The task is to find the biaxial strain in the (0001) plane at which AlIn5N6 (R3) has a density of 6.711 g/cm³, to within 0.020 g/cm³. The calculations use PET-OMAD-S in UPET. Only the following settings are available for runs: -3.6, -2.4, -1.2 and 0 %.

Starting at 0 %, we find 6.519 g/cm³. Because stretching a crystal usually lowers its density, a result that is too low points toward −1.2 %. Running at −1.2 %, we obtain 6.621 g/cm³. A straight line through the last two runs reaches the target at about −2.3 %. The nearest available setting is −2.4 %, which gives 6.724 g/cm³. Since this is within the tolerance, the search is finished after three runs.

Here is the full list of runs from this exercise, kept in the order of calculation.

| strain (%) | density (g/cm³) |
|---|---|
| 0 | 6.519 |
| −1.2 | 6.621 |
| −2.4 | 6.724 |